To find the pressure giving Al7Co2Cu3Ru2 (P4mm) a density of 6.867 g/cm³ (tolerance 0.020 g/cm³), a series of PBE calculations was run in VASP. Only the settings 0, 3, 6, 9 and 12 GPa can be run.

The search starts at 0 GPa, with a result of 6.401 g/cm³.
Given that the present value is too low and that pressure raises the density, the appropriate next setting is 6 GPa. It gives 6.640 g/cm³.
The linear estimate is 11.7 GPa. The next run is therefore at 12 GPa, and it gives 6.853 g/cm³.
Result: 12 GPa, with 6.853 g/cm³. The target of 6.867 g/cm³ is met after three runs.

The runs described above are listed below in the order in which they were performed.

```
pressure (GPa)  density (g/cm³)
0                         6.401
6                         6.640
12                        6.853
```